At which biaxial strain in the (0001) plane does the band gap of Si4SnC5 (P3m1) reach 1.229 eV, within 0.030 eV? I answer this question with calculations using HSE06 in VASP. The atomic positions and cell shapes are those obtained by an earlier relaxation with PBE. The available data are limited to the settings -3.6, -2.4, -1.2 and 0 %.

The first run, at -1.2 %, gives 1.332 eV. As the value is too high and its dependence on the setting is not yet known, I made a second run at -3.6 %. It gives 0.987 eV. The straight line through the previous two results meets the target near -1.9 %. I chose -2.4 % as the closest setting and obtained 1.169 eV. No setting meets the tolerance. The target of 1.229 eV lies between the results for -2.4 % and -1.2 %, two neighbouring settings, but neither comes close enough. The nearer of the two is -2.4 %, with 1.169 eV, and a straight line between the two results reaches the target at about -2.0 %.